Ga4AsP3 (Pmm2) with the share of P replaced by N varied to match a required density

The exercise asked at which share of P replaced by N the density of Ga4AsP3 (Pmm2) reached 4.3 g/cm³, within 0.1 g/cm³. Calculations with MACE-MPA-0 in MACE were used to answer it. Runs could be carried out only at 0, 33.3, 66.7 and 100 %, so the search was restricted to these settings.

At 100 %, the first calculation gave 5.8 g/cm³.

With the first run at the end of the available range and its result too high, every remaining candidate lay on one side. We took 33.3 % next and obtained 4.7 g/cm³.

According to a straight line through the two latest points, the target lay near 9 %. A run at 0 %, as close to this as possible, gave 4.3 g/cm³.

This was within the tolerance of the target, and the search ended after three runs.